We look for the share of Se replaced by Te that gives In6Se5S (Cm) a formation energy of -0.41 eV/atom, to within 0.01 eV/atom. Each run is a PBE+D3(BJ) calculation in VASP 6.6.1. The choice of settings is fixed. Calculations can be done at 0, 40, 60, 80 and 100 %, and at no other values.

Run one is at 100 %. It yields -0.31 eV/atom.

At the end of the range, the first run gave a value that is too high. That leaves settings on one side only. Next is 60 %, which gives -0.37 eV/atom.

The linear estimate from the last two runs is 33 %. Nearest to that is 40 %, which gives -0.41 eV/atom.

This is within the tolerance. The search ends.